**The minimum direct gap of Al4As3P (Amm2) as a function of shear strain between [001] and [010], and where it meets the target**

We want to find the shear strain between [001] and [010] at which Al4As3P (Amm2) has a minimum direct gap of 1.23 eV, within 0.01 eV. The runs are done with PBEsol, using VASP 6.6.1. The calculations are limited to a fixed set of settings, namely 0, +1.8, +3.6 and +5.4 %, and no values in between are available.

At +5.4 %, the starting point, the result is 1.07 eV.

The first run used a setting at one end of the available range, and its value came out too low. Only settings on one side remain, so the next run uses +1.8 %. It gives 1.23 eV. With this the target of 1.23 eV is reached within the tolerance, and the search ends after two runs.